Determination of the biaxial strain in the (10-10) plane at which SiC (P3m1) attains a specified in-plane stress

This entry documents a search for the biaxial strain in the (10-10) plane at which SiC (P3m1) attains an in-plane stress of 7.914 GPa (tolerance 1.000 GPa), using PBE in GPAW. The search is restricted to the computed settings, namely -2, -1, +1 and +2 %.

The search begins at -2 %, where the result is -11.464 GPa. As more stretching needs more tensile stress, and the value obtained so far was too low, the search continued with -1 %. The result was -5.570 GPa. On a straight line through the last two results, the target lies at approximately +1.3 %. At +1 %, the closest available setting, the value is 5.127 GPa. The direction was correct, but the target was not yet reached. At +2 %, the result is 9.930 GPa. The closest result, 9.930 GPa, was obtained with +2 %, but it is not within the tolerance. Neither is the result of the neighbouring setting. The two settings, +1 % and +2 %, give values on either side of 7.914 GPa, and a linear estimate places the target at approximately +1.6 %.